The aim is to find a crystal among 15 films that contain zinc whose electron affinity is 3.39 eV, accurate to 0.09 eV. Candidates are run one at a time with PBE in CP2K. Structures were not relaxed in these runs but taken from a prior relaxation with PBEsol.

From previous calculations, the band gap of each candidate is as follows.

| candidate | crystal structure | film | band gap (eV) |
|---|---|---|---|
| ZnGeN2(11-20) | R3m | 4.8 Å | 0.58 |
| Zn2CdTe3(100) | I-4m2 | 11.0 Å | 1.55 |
| ZnSe(11-20) | wurtzite | 7.9 Å | 2.21 |
| Zn2SeS(11-20) | P3m1 | 5.8 Å | 2.59 |
| Mg3Zn2HgO6(100) | C2 | 4.9 Å | 1.47 |
| Mg3Zn2O5(110) | I4/mmm | 8.5 Å | 2.14 |
| ZnS(10-10) | wurtzite | 9.8 Å | 2.36 |
| Zn4CdSe5(11-20) | R3m | 6.1 Å | 1.94 |
| Zn2TeSe(100) | Pmn2_1 | 6.2 Å | 2.24 |
| Mg5ZnO6(100) | C2/m | 12.7 Å | 3.33 |
| Zn5Te4Se(100) | I-4 | 18.9 Å | 1.18 |
| Mg5Zn5Te4Se6(11-20) | – | 10 Å, Te at the surface | 2.28 |
| Zn3SeS2(11-20) | P3m1 | 3.9 Å | 2.75 |
| Zn2SiO4(110) | I-42d | 12.4 Å | 2.26 |
| ZnCdSeS(11-20) | P3m1 | 6.1 Å | 2.14 |

Among films that contain zinc, a larger band gap has mostly gone with a smaller electron affinity in earlier results. We use this to choose the next candidate. For Mg5ZnO6(100), the first candidate, the calculated electron affinity is 1.93 eV. The value falls short of the target, which points to a smaller band gap. The next candidate is ZnSe(11-20), with 2.21 eV, giving 3.62 eV. From a straight line through the last two results, the band gap we want is about 2.36 eV. The nearest remaining candidate is ZnS(10-10) (2.36 eV), giving 3.59 eV. Since the value is too high, a crystal with a larger band gap comes next. That is Zn2SeS(11-20), at 2.59 eV, and it yields 3.44 eV. This crystal is the one sought, which ends the search after four runs.